# Identifying a crystal of suitable formation energy among crystals that contain barium

The search covers 9 crystals that contain barium and seeks a formation energy of −2.469 eV/atom, within 0.060 eV/atom. The formation energy of each candidate is calculated separately with PBEsol in GPAW.

The following table gives the known mean atomic mass of every candidate.

| candidate | structure | mean atomic mass (u) |
|---|---|---|
| Ba2Zr2Te3Se3 | Amm2 | 107.68 |
| Ba2VBiO6 | I4/m | 63.06 |
| BaY2PtO5 | Immm | 65.58 |
| Ba2AuPtAs2 | P-6m2 | 136.09 |
| BaMgGe | P4/nmm | 78.09 |
| Ba2AsCl | R-3m | 96.26 |
| Ba3LaTaAl3O12 | Amm2 | 50.24 |
| BaSr2Sn3O9 | P-3m1 | 54.18 |
| Ba2LuRuO6 | Fm-3m | 64.67 |

The choice of candidates is guided by earlier results for crystals that contain barium, in which a higher mean atomic mass mostly coincides with a higher formation energy.

Starting with Ba3LaTaAl3O12, the formation energy is found to be −2.996 eV/atom.

This result is too low, so the next candidate has a higher mean atomic mass: Ba2LuRuO6, with 64.67 u. It gives −2.524 eV/atom.

The crystal therefore meets the requirement, and no further candidate is examined.